Screening lanthanum-doped crystals for a target change in volume per atom

Among 12 lanthanum-doped crystals, one with a change in volume per atom of 4.31 %, within 0.30 %, is sought. Calculations use r2SCAN in VASP, one candidate per run. For each candidate, the distance to the site's neighbours is available from earlier calculations. The values are as follows.

| candidate | crystal structure | defect | mean distance to neighbours (Å) |
|---|---|---|---|
| ThPt2 | cubic Laves | La-doped, cell of 24 atoms | 3.2745 |
| BaPtSi3 | I4mm | La-doped, cell of 25 atoms | 3.3332 |
| BaMg2 | P6_3/mmc | La-doped, cell of 36 atoms | 3.8260 |
| BaB6 | Pm-3m | La-doped, cell of 56 atoms | 3.1122 |
| HfSnO4 | Pmn2_1 | La-doped, cell of 24 atoms | 2.3421 |
| Ba5Al5Pb | P-6m2 | La-doped, cell of 33 atoms | 3.4045 |
| MoN | P6_3mc | La-doped, cell of 32 atoms | 2.4035 |
| Sr2ZrTiO6 | I4/m | La-doped, cell of 40 atoms | 2.7967 |
| Y | fcc | La-doped, cell of 27 atoms | 3.6332 |
| BaRh2 | cubic Laves | La-doped, cell of 24 atoms | 3.2167 |
| Ti | hcp | La-doped, cell of 36 atoms | 3.0248 |
| MgZn3O4 | P3m1 | La-doped, cell of 32 atoms | 2.2409 |

Among lanthanum-doped crystals, a larger distance to the site's neighbours has mostly gone with a smaller change in volume per atom in earlier results. The search uses this to choose candidates.

First run: La-doped MgZn3O4, giving 5.23 %. The result is above target. Next is La-doped MoN, with a larger distance to the site's neighbours of 2.4035 Å, giving 4.51 %. That meets the target within the tolerance. This crystal is the one sought, and the search ends here.